The question here: at what pressure does the minimum direct gap of Ba2Sn3PbO9 (P4/mmm) reach 2.97 eV, within 0.04 eV? We answer it with r2SCAN calculations in VASP 6.6.1. Keep in mind that the runs are limited to 0, 2.5, 5, 7.5 and 10 GPa.

The first run, at 0 GPa, gives 2.39 eV. We started at the edge of the range and landed too low. From here the search can only go one way, so we try 5 GPa. This gives 2.77 eV. Drawing a straight line through the last two results, we expect the target at about 7.6 GPa. At 7.5 GPa, the nearest setting we can use, the result is 2.95 eV. This lands close enough to 2.97 eV, and we stop.